## Finding the strain along [11-20] under uniaxial stress at which Cu5AgCl6 (P3m1) reaches a chosen uniaxial stress

Using VASP and LDA, we search for the strain along [11-20] under uniaxial stress at which Cu5AgCl6 (P3m1) reaches a uniaxial stress of -0.219 GPa within 0.040 GPa. Calculations are available only at the following settings: -1.5, -0.75, +0.75 and +1.5 %.

To start, we try +1.5 %, which gives 0.428 GPa. Recall that more stretching needs more tensile stress. The value so far being too high, the next run takes +0.75 %, and the result is 0.211 GPa. Drawing a straight line through the last two points gives an estimate of about -0.74 %. We run the nearest setting, -0.75 %, and get -0.201 GPa. This is within the tolerance, so the search ends.